The aim is to find, among 16 crystals of three elements, one with a volume per atom of 19.45 Å³, to within 0.70 Å³. The volume per atom is calculated with PBE in VASP, one candidate at a time. Listed below is the mean atomic mass of each candidate, known beforehand.

```
candidate,structure,mean atomic mass (u)
Si3GeO8,R3m,23.7
Mg4CdTe5,R3m,84.8
Tb2FeSi2,C2/m,86.0
LaNiB2,P4_1,54.8
Tb9FeMo4,P6_3/mmc,133.6
CaZrS3,Pnma,45.5
ScCo3B2,P6/mmm,40.6
In4Si3O12,I-43d,38.7
Ba2CoSi3,Fddd,69.6
CrMoSn4,P6_222,103.8
DyNi9P2,I4_1/amd,62.7
TiMnSn4,P6_222,96.3
SrZrO3,Imma,45.4
Hf3Cr2Sn6,Pmmn,122.9
Er4MnS7,Cm,79.0
Y10In3Fe,P6_3/mmc,92.1
```

Earlier results suggest that, within crystals of three elements, the volume per atom is mostly larger where the mean atomic mass is higher. This informs the next choice. First comes CrMoSn4. Its volume per atom is 20.59 Å³. Above target. Next is TiMnSn4, whose mean atomic mass is lower, at 96.3 u. It returns 21.61 Å³. Against the rule of thumb, TiMnSn4 lands further from the target. The mean atomic mass alone does not decide the outcome, and the search goes on. As the value is above the target, Tb2FeSi2 is chosen next for its lower mean atomic mass of 86.0 u. It yields 19.12 Å³. The search ends with this crystal, which meets the target after three runs.